A maximum zone-centre phonon frequency without LO shift of 682 cm⁻¹, to within 20 cm⁻¹, is sought among 10 crystals of three elements. Each candidate in turn is calculated with PET-OMat-S in UPET. Each candidate is listed below together with its mean atomic mass, which is already known.

```
candidate  structure  mean atomic mass (u)
AlBP2          P-4m2                  24.9
Nb2CrCo3    P6_3/mmc                  69.1
Si5GeN8          I-4                  23.2
VMoGe4        Pmc2_1                  72.9
Li2InTl        F-43m                  83.3
InCu6Bi         Pmm2                  88.1
TiAl4W          F222                  56.6
MnFe2Co9      P4/mmm                  58.1
VWN2            Pmm2                  65.7
Ni2BrN          P3m1                  52.8
```

Earlier results for crystals of three elements show that those with a higher mean atomic mass mostly have a lower maximum zone-centre phonon frequency without LO shift. This trend, which holds for crystals of three elements, guides the choice of candidates.

The first candidate is TiAl4W, with a maximum zone-centre phonon frequency without LO shift of 375 cm⁻¹. The value is too low. A crystal with a lower mean atomic mass is taken next, AlBP2 (24.9 u), and gives 670 cm⁻¹. The crystal sought has therefore been found, after two runs.